### Finding the strain along [111] under uniaxial stress that gives GaAs (zinc blende) a target volume per atom

At what strain along [111] under uniaxial stress does the volume per atom of GaAs (zinc blende) come to 22.73 Å³, within 0.03 Å³? To find out, we ran PET-OMAD-S calculations in UPET at several settings. The settings open to us are -4.5, -3, -1.5 and 0 %, and no runs are possible in between.

The search begins at -4.5 %, where the value is 22.11 Å³. Our current value is too low. Physics points the way here: stretching a crystal usually gives it more volume. Following that, we moved to -3 % and obtained 22.31 Å³. Drawing a straight line through the last two results puts the target near +0.2 %, so we run at 0 %, the closest setting available, and get 22.72 Å³. This meets the tolerance, and the search is finished.

Below, each run mentioned in the text appears once, in the same order as it was made.

<table>
<tr><th>strain (%)</th><th>volume per atom (Å³)</th></tr>
<tr><td>-4.5</td><td>22.11</td></tr>
<tr><td>-3</td><td>22.31</td></tr>
<tr><td>0</td><td>22.72</td></tr>
</table>